Using LAK in VASP, we calculate the effective hole mass of 10 crystals that contain yttrium one at a time until one comes to 0.362 mₑ, within 0.050 mₑ.

Earlier calculations provide the minimum direct gap of every candidate. We collect them in the following table.

```
candidate         minimum direct gap (eV)
YScN2 (P4/mmm)                        0.7
YGaN2 (P-4m2)                         2.3
KYHf2O6 (Amm2)                        5.2
LuYH6O6 (P-6)                         4.2
KYZr2O6 (Amm2)                        4.8
Y6ScInN8 (R-3m)                       1.5
YScAlN3 (P3m1)                        2.2
YAl2GaN4 (Cm)                         3.4
YSc2InN4 (P2/m)                       1.4
Y3Al2InN6 (P31m)                      1.9
```

To choose the next candidate, we rely on a trend seen in earlier results for crystals that contain yttrium: a larger minimum direct gap mostly comes with a larger effective hole mass.

We start with LuYH6O6, which gives 1.103 mₑ.

To bring the result down, we choose YGaN2, whose minimum direct gap is smaller at 2.3 eV. The calculation gives 1.504 mₑ.

For YGaN2 the result moved the wrong way, against the rule of thumb, which shows that the minimum direct gap does not settle everything. The search continues. To bring the result down, we choose YScN2, whose minimum direct gap is smaller at 0.7 eV. The calculation gives 0.379 mₑ.

This crystal meets the target of 0.362 mₑ within the tolerance, which ends the search after three runs.